Biaxial strain in the (001) plane as a means to set the minimum optical phonon frequency of YPbPS (P4/mmm)

The question is at which biaxial strain in the (001) plane the minimum optical phonon frequency of YPbPS (P4/mmm) reaches 60.6 cm⁻¹, within 0.5 cm⁻¹. Calculations with MACE-MPA-0 in MACE 0.3.16 answer it. The available runs are limited to -4.5, -3, -1.5 and 0 %.

At −4.5 %, the first run gives 27.9 cm⁻¹. Too low a result at the end of the range leaves only one direction open. The first run gave such a result. The next run therefore uses −3 %. It yields 49.5 cm⁻¹.

The direction was right, but the step was too small. A run further on, at −1.5 %, gives 59.1 cm⁻¹. The last step went the right way, but not far enough. The next run is at 0 %, further on. It gives 60.4 cm⁻¹. The result is close enough to the target. The search took four runs.